**The biaxial strain in its plane at which TaS2 (single layer) reaches a chosen minimum optical phonon frequency**

At which biaxial strain in its plane does TaS2 (single layer) have a minimum optical phonon frequency of 228.2 cm⁻¹, within 0.7 cm⁻¹? To find out, we run PBEsol calculations in VASP at several settings. Here the available settings are -1.6, -0.8, 0, +0.8 and +1.6 %, and results exist for no others.

Starting at 0 %, the result is 226.4 cm⁻¹.

This is too low, and with a single run it is not clear which way to go, so a second run is made at -0.8 %. It gives 229.7 cm⁻¹.

Although 228.2 cm⁻¹ falls between the results for the neighbouring settings -0.8 % and 0 %, neither of them comes within the tolerance, so the search ends without a match. Of the two, -0.8 % comes closest with 229.7 cm⁻¹, and interpolating linearly between them puts the target near -0.44 %.